PET-OMAD-S calculations in UPET 0.3.1 are used to find the pressure that gives LaIn2SbO6 (P-3m1) a density of 6.685 g/cm³. A result within 0.010 g/cm³ counts as a match. No setting other than 0, 1.5, 3 and 6 GPa is open for a run.

The search starts at 0 GPa. The result there is 6.384 g/cm³. The value so far is too low. It is known that pressure raises the density. The next setting is therefore 1.5 GPa. It gives 6.453 g/cm³.

The next setting comes from a straight line through the last two runs, which gives about 6.5 GPa. The nearest available choice is 6 GPa. The run there gives 6.684 g/cm³. The search ends here, after three runs. The result is within the tolerance.

All runs described above are listed below in the order they were made.

```
pressure (GPa)  density (g/cm³)
0                         6.384
1.5                       6.453
6                         6.684
```